**Band gap among crystals of three elements**

We look for a band gap of 1.62 eV, within 0.20 eV, among 12 crystals of three elements. Each candidate gets its own HSE06@PBE calculation in GPAW 26.7.0. All structures come from an earlier relaxation with PBEsol. Each candidate's mean atomic mass is already available. The table shows it:

\begin{tabular}{lrr}
\hline
candidate & structure & mean atomic mass (u) \\
\hline
CaSb2O6 & P-31m & 42.2 \\
Hf3SnO8 & P-4m2 & 65.2 \\
RbBF4 & Cmcm & 28.7 \\
Sn2IF3 & Cmcm & 70.2 \\
CaZnO2 & I4\_1/amd & 34.4 \\
MgCd3O4 & Pm & 53.2 \\
LaAlO3 & R-3c & 42.8 \\
Mg5Cd3S8 & P222 & 44.7 \\
Cs3RbSe6 & Cm & 95.8 \\
Na4H3I & Pm-3m & 27.7 \\
Al2AsP & Pmc2\_1 & 40.0 \\
AlGa3P4 & P3m1 & 45.0 \\
\hline
\end{tabular}

We rely on a trend seen in crystals of three elements. There, the band gap is mostly smaller when the mean atomic mass is higher. The trend applies only to crystals of three elements. First comes AlGa3P4. The calculated band gap is 2.16 eV. Too high. Next comes MgCd3O4, whose mean atomic mass is higher at 53.2 u. Its result is 1.62 eV. This crystal is the one we were looking for. The search ends after two runs.